The question here is at which share of Rb replaced by Cs the volume per atom of RbCl (CsCl type) comes to 29.2 Å³, to within 0.2 Å³. Calculations with PBEsol in Quantum ESPRESSO 7.5 are used to find it. The settings open to us are limited to 0, 25, 50, 75 and 100 %, so only these can be considered.

At 100 %, the first calculation yields 33.5 Å³. Too high at the first, end-of-range setting. That leaves settings on one side only. The next, 75 %, gives 32.6 Å³. The direction was right, but the target is not yet reached. Going on to 50 %, we obtain 31.7 Å³. We moved in the right direction but did not go far enough. The next run is at 25 %, further on, and gives 30.6 Å³. The last step went the right way but not far enough, so we go further, to 0 %. This gives 29.3 Å³. This value is close enough to the target, so the search is finished.